We search for the biaxial strain in the (100) plane that brings the mean nearest-neighbour distance of MgZn2O3 (Cm) to 1.9783 Å, allowing 0.0010 Å, using rigid-ion Morse in LAMMPS. Runs are possible only at -1.2, 0, +1.2 and +2.4 %, so the answer is limited to these settings.

The search begins at +1.2 %, which gives 1.9704 Å. The value so far is too low. Since stretching a crystal usually moves its atoms apart, the next run moves to +2.4 %. It gives 1.9776 Å. This is within the tolerance, so the search stops here.